Among 12 crystals of three elements, I search for a Debye temperature of 469.5 K within 3.0 K, using MEAM in LAMMPS 22 Jul 2025 for one candidate after another.

The table gives the volume per atom of each candidate, taken from earlier calculations.

| candidate | volume per atom (Å³) |
|---|---|
| Mn2Fe3Co3 (Pmma) | 11.5 |
| FeCo8Ni3 (P-31m) | 11.1 |
| MnFeNi6 (P4/mmm) | 11.3 |
| MnCo2Ni (Pmm2) | 11.3 |
| Al2CoNi (P2_1) | 12.5 |
| Fe2Co2Ni (C2/m) | 11.5 |
| Fe2CoNi2 (P4/m) | 11.4 |
| MnFeCo2 (Imm2) | 11.5 |
| Fe3Co2Ni (P-3m1) | 11.6 |
| MnFe2Co (Imma) | 11.6 |
| Fe3Co2Ni7 (P2/m) | 11.2 |
| MnFe4Co3 (Cmm2) | 11.5 |

I chose candidates with this in mind: among crystals of three elements, earlier results show that the Debye temperature is mostly lower where the volume per atom is larger.

For MnFe4Co3, the first candidate, I get 427.8 K.

Too low, so next comes FeCo8Ni3 with a smaller volume per atom of 11.1 Å³, giving 468.4 K.

With this result, the search is complete. This is the crystal I was after.